Identifying, among crystals of space group P3m1, a crystal with a given maximum zone-centre phonon frequency without LO shift

The question is which of 11 crystals of space group P3m1 has a maximum zone-centre phonon frequency without LO shift of 445.4 cm⁻¹, within 20.0 cm⁻¹. The maximum zone-centre phonon frequency without LO shift is calculated with MACE-MPA-0 in MACE, one candidate at a time.

For all candidates, the mean atomic mass is known beforehand, as shown below.

```
candidate   mean atomic mass (u)
Co2NiRh                     69.9
ZrHfTiO6                    46.0
Zn3CuO4                     40.5
Si5GeC4                     26.1
HfSi3Ge2C2                  54.0
ZrHfSiO6                    43.8
MgCo2O3                     31.7
CaZn5CdFe5                  63.2
Zr2NbSiC4                   43.9
Cd4Te2SeS                  102.0
NbRuN2                      55.5
```

Among crystals of space group P3m1, a higher mean atomic mass has in earlier results mostly gone with a lower maximum zone-centre phonon frequency without LO shift, which served as a guide in choosing the next candidate. The search begins with Si5GeC4, which gives 834.0 cm⁻¹. Too high a value calls for a higher mean atomic mass, so CaZn5CdFe5, with 63.2 u, follows and gives 282.5 cm⁻¹. A straight line through the last two results puts the target at a mean atomic mass of about 52.2 u. Of the remaining candidates, HfSi3Ge2C2 comes closest with 54.0 u, and it gives 771.5 cm⁻¹. According to a linear estimate, the target corresponds to a mean atomic mass of about 60.1 u. The candidate closest to this among those left is NbRuN2 (55.5 u), with a result of 453.4 cm⁻¹. Its result meets the target of 445.4 cm⁻¹ within the tolerance, which identifies it as the crystal sought.